Biaxial strain in the (0001) plane as a means to set the mean nearest-neighbour distance of BaCaF4 (R-3m)

PET-MAD-S 1.6 calculations with UPET 0.3.1 locate the biaxial strain in the (0001) plane giving BaCaF4 (R-3m) a mean nearest-neighbour distance of 2.4272 Å (tolerance 0.0008 Å). The accessible settings are restricted to -1, 0, +1 and +2 %.

At 0 %, the result is 2.4217 Å.

Because stretching a crystal usually moves its atoms apart, a value that is too low points to +1 %. It gives 2.4253 Å.

Continuing beyond the last setting to +2 % gives 2.4294 Å.

No setting meets the target of 2.4272 Å. It lies between the results for the neighbours +1 % and +2 %, both outside tolerance. +1 % comes closest, at 2.4253 Å, and a straight line between the two gives about +1.5 %.